Calculations with PET-OMAD-S in UPET 0.3.1 were used to find the biaxial strain in the (001) plane at which the volume per atom of Cu2ZnSnS4 (I-4) came to 19.793 Å³, to within 0.020 Å³. Runs were available for 0, +1.2, +2.4 and +3.6 %, and only for these.

Starting at 0 %, the calculation returned 19.400 Å³. +2.4 % was run next and gave 19.676 Å³. It lay on the side indicated by physics, since stretching a crystal usually gives it more volume and the value so far had been too low. A linear estimate from the last two runs put the target at about +3.4 %. The run was made at +3.6 %, the closest setting available, and gave 19.788 Å³. Since this met the target within the tolerance, the search was complete after three runs.